For AlGaO3 (Pmn2_1), the biaxial strain in the (001) plane is sought at which the in-plane stress equals 1.41 GPa within 0.10 GPa. The search uses PBEsol as implemented in Quantum ESPRESSO. Only the settings -1, -0.5, +0.5 and +1 % are available for these runs.

A first calculation at +0.5 % returns 0.66 GPa. The value so far is too low. Since more stretching needs more tensile stress, the next setting lies on the side this indicates, and +1 % gives 1.35 GPa. That lies within tolerance of the target of 1.41 GPa, and the search stops after two runs.